The question here is at which biaxial strain in the (010) plane the maximum atomic spin moment of GaFe4Os2Sn (Amm2) reaches 2.190 μB, within 0.010 μB. We answer it with rVV10 calculations in VASP. The geometries going into these calculations come from a prior relaxation with PBEsol. The settings available for a run are -2.4, -1.2, 0, +1.2 and +2.4 %, and nothing in between.

The first run, at -2.4 %, gives 2.040 μB. With the first run at the end of the range already too low, every remaining candidate lies on one side. The workflow picks -1.2 % and obtains 2.085 μB. From the last two runs, a linear estimate lands at about +1.6 %. The closest setting we have is +1.2 %. There the value is 2.192 μB. That is close enough to 2.190 μB, and the search ends after three runs.